Goal: find which of 10 crystals of two elements has an effective hole mass of 0.44 mₑ, within 0.02 mₑ. We calculate the effective hole mass one candidate at a time with PBEsol+D3(BJ) in PySCF. All geometries had been relaxed with PBEsol before this step. For a start, here is the minimum direct gap of each candidate from earlier calculations.

| candidate | structure | minimum direct gap (eV) |
|---|---|---|
| GaP | zinc blende | 1.75 |
| SiC | zinc blende | 4.47 |
| AlN | wurtzite | 4.19 |
| GaAs | zinc blende | 0.34 |
| ZnSe | zinc blende | 1.13 |
| GaN | zinc blende | 1.64 |
| KH | rock salt | 3.11 |
| Li2Te | antifluorite | 3.02 |
| ZnS | zinc blende | 1.99 |
| ZnO | zinc blende | 0.48 |

Earlier work on crystals of two elements suggests a rule of thumb: where the minimum direct gap is larger, the effective hole mass is mostly larger too. We follow it here. The first run is GaAs, giving 0.05 mₑ. Too low, so we chose GaP, with a larger minimum direct gap of 1.75 eV. It gives 0.20 mₑ. The linear estimate points to a minimum direct gap of about 4.01 eV. Closest among the rest is AlN, with 4.19 eV. Result: 0.65 mₑ. From a straight line through the last two results, we'd want a minimum direct gap near 3.05 eV. Li2Te comes nearest (3.02 eV) and gives 0.43 mₑ. This one fits 0.44 mₑ within the tolerance, so the search ends here after four runs.